Using PBEsol in VASP 6.6.1, we look for the pressure that brings the volume per atom of CuAgSe (Cmcm) to 15.0 Å³, within 0.2 Å³. We're limited here, because the only settings available for a run are 0, 10, 15 and 20 GPa.

The first run is at 0 GPa, and it comes out at 19.1 Å³. The value so far is too high, and since pressure lowers the volume per atom, the next setting to try is 10 GPa, which gives 15.0 Å³. This lands close enough to 15.0 Å³, so we are done after two runs.